For Ti5Al2C3 (R-3m), the biaxial strain in the (10-10) plane giving a strain normal to the plane of 0.31 %, within 0.05 %, was sought. The runs used PET-MAD-S 1.6 in UPET 0.3.1. Runs were available for -1, -0.5, +0.5 and +1 %, and only for these.

At +1 %, the starting point, the result was -0.47 %. The value so far was too low. Because a crystal that is stretched in a plane usually gets thinner across it, the next run used -0.5 %, which gave 0.23 %.

The step had been in the right direction but too short. The next run, at -1 %, went further and gave 0.46 %. The search ended without a setting within the tolerance. Settings -1 % and -0.5 %, which were neighbours, gave results on either side of 0.31 %. -0.5 % came closest with 0.23 %. Linear interpolation between them placed the target at about -0.67 %.

The table below lists each run described above, in chronological order.

\begin{tabular}{lr}
\hline
strain (\%) & normal strain (\%) \\
\hline
1 & -0.47 \\
-0.5 & 0.23 \\
-1 & 0.46 \\
\hline
\end{tabular}